At what pressure does the volume per atom of TaAgO3 (R-3c) reach 11.79 Å³, within 0.03 Å³? Calculations with PBEsol in the unnamed plane-wave code are used to answer this. Calculations are available at the following settings only: -2, -1, 0, 0.3, 0.7, 1.5, 3, 5 and 10 GPa.

Starting at 0 GPa, one obtains 11.95 Å³. Given that pressure lowers the volume per atom, a value that is too high points towards 0.7 GPa. The run at that setting gives 11.91 Å³.

Linear estimation from the last two runs suggests 2.80 GPa. Taking the nearest available setting, 3 GPa, one obtains 11.78 Å³. The result meets the target within the tolerance, and the search stops here, after three runs.

Table of runs, in order of execution:

```
pressure (GPa)  volume per atom (Å³)
0                              11.95
0.7                            11.91
3                              11.78
```